For NiPd2RuGe2 (P-6m2), the pressure that gives a density of 10.351 g/cm³, within 0.020 g/cm³, is sought here with PET-OMat-S in UPET. The accessible settings are limited to 0, 2.5, 5 and 7.5 GPa, and no intermediate values can be run.

At 0 GPa, the first run gives 10.073 g/cm³.

Because pressure raises the density, a value that is too low indicates which side to search next. The choice is 5 GPa, giving 10.354 g/cm³.

This meets the target of 10.351 g/cm³ within the tolerance, and no further runs are needed after two runs.